**Search over pressure for a wanted density of CdSe (zinc blende)**

The density of CdSe (zinc blende) is to reach 5.867 g/cm³ within 0.030 g/cm³. The pressure needed is found by calculations with r2SCAN in VASP 6.6.1. Only the settings 0, 2, 4, 6 and 8 GPa are available for runs.

The first run, at 0 GPa, gives 5.483 g/cm³. Current value: too low. Because pressure raises the density, the search moves to 4 GPa and obtains 5.861 g/cm³. The search is complete after two runs, as this result lies within tolerance.